Aim of this series: the shear strain between [11-20] and [1-100] giving GaSe (R3m) a mean nearest-neighbour distance of 2.443 Å within 0.001 Å, found from runs with HSE06+D3 in VASP. Only the settings 0, +1.5, +3 and +4.5 % were available for runs.

The first run, at +3 %, gave 2.448 Å. Since the value was too high and one run gave no direction, the next run was placed at +1.5 %. Result: 2.450 Å.

The change went away from the target. Reversed to +4.5 %, which gave 2.443 Å. This result was close enough to the target of 2.443 Å, within the tolerance, and the search was finished.